## A chosen ionisation energy sought among films that contain zinc

Which of 12 films that contain zinc has an ionisation energy of 5.753 eV within 0.050 eV? Ionisation energy is calculated one candidate at a time with PBE in GPAW 26.7.0.

Known band gaps of the candidates, taken from earlier calculations, are listed below.

| candidate | crystal structure | film | band gap (eV) |
|---|---|---|---|
| ZnTe(110) | zinc blende | 17.5 Å | 1.454 |
| Zn2SeS(11-20) | P3m1 | 9.9 Å | 2.134 |
| Zn3TeS2(10-10) | – | 10 Å, Te at the surface | 0.834 |
| Zn2CdHgS4(11-20) | P3m1 | 4.0 Å | 2.176 |
| ZnGeSeC(11-20) | R3m | 7.1 Å | 0.652 |
| ZnSiP2(110) | I-42d | 9.6 Å | 1.005 |
| Zn2Hg2SeS3(11-20) | P3m1 | 4.1 Å | 1.980 |
| ZnGeP2(110) | I-42d | 7.8 Å | 0.716 |
| ZnS2(001) | Pa-3 | 12.0 Å | 1.377 |
| ZnIn2Se4(101) | I-42m | 15.7 Å | 0.885 |
| Mg2ZnSnO4(001) | – | 9 Å, Sn at the surface | 1.854 |
| ZnAg2SiSe4(100) | I-4 | 9.0 Å | 1.311 |

Among films that contain zinc, those with a larger band gap have mostly had a higher ionisation energy in earlier results, which guides the search.

First candidate: ZnAg2SiSe4(100), 5.628 eV.

Below the target, so a larger band gap is tried next. ZnTe(110), at 1.454 eV, gives 5.172 eV.

Against the rule of thumb, the result for ZnTe(110) moved away from the target. Band gap alone does not decide it. Search continues. Since the result falls short, the next pick has a larger band gap: Zn2SeS(11-20) at 2.134 eV, yielding 5.901 eV.

A straight line through the last two results puts the target at a band gap of about 1.996 eV. Nearest among those left is Zn2Hg2SeS3(11-20) (1.980 eV), giving 5.769 eV.

Match found after four runs: this crystal meets 5.753 eV within tolerance.